At what strain along [1-100] under uniaxial stress does Ga2TeSe (P-3m1) have a mean nearest-neighbour distance of 2.4951 Å, to within 0.0006 Å? I find out with calculations in MACE 0.3.16, using MACE-MPA-0+D3(BJ). I can only run calculations at the following settings: -1.5, -0.75, 0, +0.75 and +1.5 %.

The first run, at 0 %, gives 2.4998 Å. Because stretching a crystal usually moves its atoms apart, a value that is too high tells me which side to search. I choose -1.5 % and obtain 2.4935 Å.

I choose -0.75 % next, a setting between -1.5 % and 0 %, whose results enclose the target. It yields 2.4965 Å. No available setting meets the target. The neighbouring settings -1.5 % and -0.75 % give results on either side of 2.4951 Å, and neither is close enough. I report -0.75 % as the closest, with 2.4965 Å, and estimate by linear interpolation that the target would be reached at about -1.10 %.